For MgZnO2 (R-3m), the aim was to find the biaxial strain in the (0001) plane at which the maximum zone-centre phonon frequency without LO shift came to 529 cm⁻¹, to within 2 cm⁻¹. This was done by calculations with PET-OMat-S, using UPET. Calculations could be performed at -1.5, -0.75, 0, +0.75 and +1.5 %, and at these settings alone.

Starting at 0 %, the calculation gave 521 cm⁻¹. The value was too low. Since one run alone did not indicate the direction, a second one followed at -0.75 %, giving 530 cm⁻¹. Since the value was within the tolerance, the search concluded, having required two runs in all. Interpolating between the runs, exactly 529 cm⁻¹ would have been reached at about -0.667 %.